Finding the strain along [100] under uniaxial stress that gives TaNbB2 (Amm2) a chosen mean nearest-neighbour distance

This section determines the strain along [100] under uniaxial stress that brings the mean nearest-neighbour distance of TaNbB2 (Amm2) to 2.1359 Å within 0.0020 Å. The calculations use PBEsol in VASP 6.6.1. We can run the calculation only at 0, +1, +2 and +3 %.

We begin at +1 % and obtain 2.1472 Å.

The value so far is too high. Since stretching a crystal usually moves its atoms apart, the next run moves to 0 %, which gives 2.1362 Å. Here the result reaches the target of 2.1359 Å within the tolerance, and the search ends.